Target: a mean nearest-neighbour distance of 1.939 Å, within 0.002 Å, for GaN (zinc blende). Setting varied: biaxial strain in the (001) plane. Method: Stillinger-Weber in LAMMPS 22 Jul 2025. Calculations are available only at -2.4, -1.2, 0, +1.2 and +2.4 %.

Run one, at 0 %: 1.954 Å.

The current value is too high, and stretching a crystal usually moves its atoms apart. This points to −1.2 % as the next setting. It gives 1.946 Å.

The linear estimate from the last two runs is about −2.2 %. The closest setting available is −2.4 %, which gives 1.938 Å.

The result lies close enough to 1.939 Å, within the tolerance, and the search is complete.